### Screening crystals that contain antimony for a wanted value of the effective electron mass

Target: an effective electron mass of 0.178 mₑ, within 0.030 mₑ, among 11 crystals that contain antimony. Method: PBE in VASP, one candidate per run. Before the search starts, the band gap of the candidates is already available from earlier calculations. The values are collected here.

\begin{tabular}{lrr}
\hline
candidate & structure & band gap (eV) \\
\hline
Na2BiSbO4 & C2 & 1.2 \\
VGe2SbO6 & Amm2 & 1.6 \\
GaSbSe3 & Cc & 1.1 \\
Al6SbAs2P3 & Pm & 0.7 \\
NbSbH2O6 & R-3 & 2.1 \\
Ba2TaSbS6 & R-3 & 0.6 \\
Al3GaSbAs2P & Cm & 0.5 \\
Rb5AuSb2 & R-3m & 0.6 \\
LuSbN2F2 & P-4m2 & 0.4 \\
NaLi3Nb2Sb2O12 & R3 & 2.5 \\
KSbO3 & R-3 & 2.6 \\
\hline
\end{tabular}

Earlier results for crystals that contain antimony show that those with a larger band gap mostly have a larger effective electron mass. This guides the choice of the next candidate. The first candidate is Na2BiSbO4, with an effective electron mass of 0.440 mₑ. Because the last result exceeds the target, Rb5AuSb2 is taken next for its smaller band gap of 0.6 eV. Its result is 0.178 mₑ. The result matches the target of 0.178 mₑ within the tolerance, and this crystal is the one sought. The search ends after two runs.